### Finding the biaxial strain in the (001) plane that gives GaAs (zinc blende) a chosen band gap

For GaAs (zinc blende), the band gap should reach 0.157 eV, within 0.020 eV. The task is to find the biaxial strain in the (001) plane at which this happens. Each run is a PBEsol calculation in GPAW. We were limited to runs at -3, -1.5, 0, +1.5 and +3 %.

The first calculation is at 0 %. The result is 0.378 eV. The result is above the target. With only one run, the direction is not yet known. A second run at -1.5 % gives 0.437 eV. The result got worse after the last step. So I went the other way, to +3 %. There the result is 0.000 eV. Following a straight line through the last two points, the target lies near +1.4 %. The next run is therefore at +1.5 %. It gives 0.153 eV. The result matches 0.157 eV within the tolerance. So the search stops after four runs.

Here are all the runs in the order they were carried out.

```
strain (%),band gap (eV)
0,0.378
-1.5,0.437
3,0.000
1.5,0.153
```